Mean nearest-neighbour distance of TiAlMoC (P-3m1) as a function of pressure

We determine, with PBEsol calculations in VASP 6.6.1, the pressure that brings the mean nearest-neighbour distance of TiAlMoC (P-3m1) to 2.2558 Å within 0.0009 Å. The available settings are limited to 0, 2, 4 and 6 GPa.

The search begins at 0 GPa, with a result of 2.2621 Å. Given that pressure usually brings the atoms closer together and that the present value is too high, the next run uses 2 GPa. Its result is 2.2555 Å. This run is within the tolerance, and the search concludes after two runs. Interpolating between the runs gives about 1.91 GPa for exactly 2.2558 Å.